Sought among 13 films that contain cadmium: an ionisation energy of 5.561 eV, within 0.040 eV. Candidates are calculated one at a time with r2SCAN in VASP. Below are the band gaps of all candidates, as calculated earlier.

```
candidate         crystal structure    film  band gap (eV)
Cd3TeSeS(100)                  Imm2   6.5 Å            1.6
CdHClO(11-20)                P6_3mc   3.7 Å            4.0
Cd3Se2S(010)                 Cmc2_1   3.7 Å            2.2
HgCdTe2(11-20)                  R3m   7.0 Å            1.3
Ga4CdAs4S(11-20)                R3m   4.0 Å            2.1
Cd2TeS(11-20)                   R3m   8.7 Å            1.8
KCdSb(100)                   P4/nmm  14.4 Å            0.7
ZnCd2Te2Se(010)                Imm2   4.4 Å            1.9
ZnCdTe2(100)                 Pmn2_1   4.5 Å            2.8
ZnCd2S3(100)                     C2   6.0 Å            2.4
MgZn3CdSe5(100)                Imm2   4.1 Å            2.6
CdBiS2Br(010)                  C2/m   6.0 Å            1.3
Tl2CdGeTe4(100)               I-42m   4.2 Å            0.9
```

Among films that contain cadmium, those with a larger band gap have mostly had a higher ionisation energy in earlier results, which guides the search. First candidate: MgZn3CdSe5(100), 5.987 eV. Above the target, so a smaller band gap is tried next. Ga4CdAs4S(11-20), at 2.1 eV, gives 5.583 eV. Match found after two runs: this crystal meets 5.561 eV within tolerance.